Among 11 crystals of space group R3m, we search for one whose effective electron mass equals 0.185 mₑ to within 0.030 mₑ. Each candidate is calculated in turn with LDA in CP2K. The geometries were taken from an earlier relaxation with PBEsol.

Each candidate's minimum direct gap is known from earlier calculations. These values are shown below.

```
candidate    minimum direct gap (eV)
Al4AsP3                         2.19
TiSnPb2O6                       2.56
ZrSiC2                          0.95
InAlN2                          0.93
ScInN2                          1.40
Si3SnO8                         3.02
K2BrClO6                        4.20
Ga5As4P                         0.45
Zn3Cd2Te4Se                     0.47
Al3In2N5                        1.06
CuSbS2                          1.03
```

The choice of candidates is guided by earlier results for crystals of space group R3m, in which a larger minimum direct gap usually came with a larger effective electron mass.

The search starts with Si3SnO8, whose effective electron mass is found to be 0.773 mₑ.

Since the value is too high, we move to a crystal with a smaller minimum direct gap, namely InAlN2 at 0.93 eV. Its result is 0.141 mₑ.

Drawing a straight line through the two most recent results, the target corresponds to a minimum direct gap of roughly 1.08 eV. Of the candidates left, Al3In2N5 (1.06 eV) is nearest, and its result is 0.180 mₑ.

This crystal is therefore the one being looked for, and the search stops.